The aim is to find, among 10 crystals of space group Pm-3m, one with a mean nearest-neighbour distance of 1.922 Å within 0.040 Å. Candidates are calculated one after the other with WC in Quantum ESPRESSO.

The table below gives the known mean atomic mass of every candidate.

```
candidate,mean atomic mass (u)
NbO,54
Sc3AlO,36
Sr4Se3O,75
Sb,122
PdCu3N,62
VO,33
Zr3TaC4,63
Ba3AsN,100
TaO,98
Sc3SnC,53
```

The choice is guided by earlier results for crystals of space group Pm-3m, in which a higher mean atomic mass mostly coincides with a larger mean nearest-neighbour distance.

The search begins with Sc3SnC. Its mean nearest-neighbour distance is 2.429 Å. The result exceeds the target. The next candidate therefore has a lower mean atomic mass: VO (33 u), which gives 1.940 Å. This crystal meets the target of 1.922 Å within the tolerance, and the search stops.